Which biaxial strain in the (0001) plane brings SiC (P3m1) to the wanted density?

We calculate the density of SiC (P3m1) with PBEsol in the unnamed code at several values of the biaxial strain in the (0001) plane, and stop when it reaches 3.356 g/cm³ within 0.010 g/cm³. At present the workflow accepts just the settings -2.4, -1.2, 0, +1.2 and +2.4 %.

Our first run uses 0 % and returns 3.221 g/cm³. The result so far is too low. Since stretching a crystal usually lowers its density, the search moves to -1.2 %, which gives 3.291 g/cm³. Drawing a straight line through the last two results, we expect the target at about -2.3 %. The closest setting we can use is -2.4 %, which gives 3.363 g/cm³. This falls within the tolerance, which completes the search in three runs.